The question is which thickness of a film with (11-20) faces brings the density of states near the Fermi level of TiO (WC type) to 0.983 states/eV per atom, within 0.020 states/eV per atom. Calculations with PBEsol in VASP answer it. The set of possible settings is limited to 4.2, 5.6, 7 and 8.4 Å.

Starting at 7 Å yields 0.869 states/eV per atom. This undershoots the target. A second setting, 8.4 Å, tests the direction. The result is 0.756 states/eV per atom.

The last step went the wrong way. The next run is at 5.6 Å, on the other side. It gives 0.973 states/eV per atom. This matches the target within the tolerance. The search ends here.